Finding the strain along a shortest lattice vector under uniaxial stress for a set mean nearest-neighbour distance in NaSbTeSe (single layer)

The search varies the strain along a shortest lattice vector under uniaxial stress until the mean nearest-neighbour distance of NaSbTeSe (single layer) matches 2.7843 Å within 0.0007 Å, using rev-vdW-DF2 in VASP. Runs are possible at -2.4, -1.2, 0, +1.2 and +2.4 % only.

A first run at −2.4 % returns 2.7696 Å. The value so far is too low. Since stretching a crystal usually moves its atoms apart, the search moves to −1.2 %, which gives 2.7730 Å. The last two runs, joined by a straight line, point to about +2.8 %. The search takes +2.4 %, the nearest available, and obtains 2.7844 Å. This result is close enough to 2.7843 Å, and the search ends after three runs.